The pressure at which the lattice parameter c of PdPtSe4 (P2_1/c) reaches 6.93 Å, within 0.04 Å, was determined from rev-vdW-DF2 calculations performed with VASP. The search is limited to the values 0, 0.5, 1, 1.5 and 2 GPa, at which calculations can be performed.

The search was started at 0 GPa, where 7.80 Å was found. The value obtained so far was too high. Since pressure usually shortens the lattice parameters, the search moved to 0.5 GPa, which gave 7.67 Å. As the target had not yet been reached, the setting was moved further to 1 GPa, where 7.17 Å was obtained. The result moved toward the target without reaching it. A run at 1.5 GPa, further in the same direction, gave 7.04 Å. From a straight line through the two most recent points, the target is expected at about 1.92 GPa. The run at 2 GPa, the nearest available setting, yielded 6.83 Å. Although the target of 6.93 Å is bracketed by the results for the neighbouring settings 1.5 GPa and 2 GPa, both deviate from it by more than the tolerance. The best agreement is found for 2 GPa, with 6.83 Å. By linear interpolation, the target would be reached at roughly 1.76 GPa.